The following question is considered: at which thickness of a film with (0001) faces is a minimum direct gap of 3.552 eV obtained for SiO2 (P3_121), within 0.009 eV? It is answered by calculations with PBEsol in GPAW. All calculations were performed on structures that had been relaxed with PBE beforehand. The settings open to calculation are restricted to 7.4, 9.2, 11 and 12.9 Å.

A first calculation is made at 12.9 Å, giving 3.726 eV.
A value that is too high was obtained in the first run, which used the end point of the range of settings. The remaining settings all lie on one side of it, and 11 Å is taken next. It gives 3.697 eV.
The last step went in the right direction but not far enough, so the next run is made at 9.2 Å. It gives 3.650 eV.
A further step in the same direction is needed, and the run at 7.4 Å gives 3.555 eV.
Since this falls within the tolerance, the search is complete, four runs having been made.